Dependence of the lattice parameter a of W4MoN5 (Cm) on the pressure

The question here is which pressure gives W4MoN5 (Cm) a lattice parameter a of 12.57 Å, within 0.01 Å. It is answered by a series of revPBE calculations in SIESTA. Calculations are available only at the settings 0, 4, 8 and 12 GPa.

The first run, at 0 GPa, gives 12.65 Å. The value so far is too high. Since pressure usually shortens the lattice parameters, the next run used 4 GPa, which gave 12.61 Å. A straight line through the last two runs reaches the target at about 8.0 GPa. The nearest available setting is 8 GPa, which gives 12.57 Å. That result is within the tolerance, and the search is complete after three runs.

For reference, the runs described above are given below in the order in which they were made.

```
pressure (GPa)  a (Å)
0               12.65
4               12.61
8               12.57
```